The biaxial strain in the (001) plane required for a target in-plane stress in Co2NiPdPt2 (C2/m)

A series of PBE calculations with VASP 6.6.1 was used to identify the biaxial strain in the (001) plane at which the in-plane stress of Co2NiPdPt2 (C2/m) comes to 3.03 GPa, within 0.30 GPa. Calculations are available only at the following settings: -1, -0.5, +0.5 and +1 %.

The first setting, -1 %, gives a value of -3.43 GPa. It is known that more stretching needs more tensile stress. As the value so far was too low, the search moved to +0.5 %, where the result was 1.60 GPa. From a linear estimate based on the last two runs, the target should be reached near +0.93 %. The run at +1 %, the nearest available setting, gives 3.13 GPa. This lies within the tolerance of the target value, and the search therefore stops here.